Finding the biaxial strain in the (001) plane that gives Si2GeN4 (Pm) a chosen band gap

The question is which biaxial strain in the (001) plane brings the band gap of Si2GeN4 (Pm) to 4.629 eV, within 0.030 eV. Calculations with HSE06@PBE in GPAW 26.7.0 answer it. The geometries are PBE-relaxed. The available settings are 0, +1, +2 and +3 %. No others can be run.

First setting: 0 %. Result: 4.993 eV. The first setting lay at the edge of the range. The resulting value was too high. The search could only continue in one direction. It continued with +2 %. The value there is 4.623 eV. The value falls inside the tolerance. The search took two runs in all. For an exact 4.629 eV, interpolation between runs suggests about +1.97 %.